Finding the strain along [010] under uniaxial stress that gives La2Ga4NiPd (Amm2) a chosen uniaxial stress

This section searches for the strain along [010] under uniaxial stress that gives La2Ga4NiPd (Amm2) a uniaxial stress of 0.64 GPa, within 0.10 GPa, using PBEsol in VASP 6.6.1. The available settings are -1, -0.5, +0.5 and +1 %. Calculations at any other setting cannot be requested.

At −0.5 %, the first calculation gives −0.66 GPa. The current value is too low. Since more stretching needs more tensile stress, the next setting has to lie on the side that corrects this, which is +1 %. It gives 1.27 GPa. Fitting a straight line to the last two runs places the target at about +0.51 %. We take +0.5 %, the nearest available setting, which yields 0.64 GPa. Since this is close enough to 0.64 GPa, within the tolerance, no further runs are needed. The search took three runs in total.

The table below lists every run described above, in the order in which it was made.

| strain (%) | uniaxial stress (GPa) |
|---|---|
| −0.5 | −0.66 |
| 1 | 1.27 |
| 0.5 | 0.64 |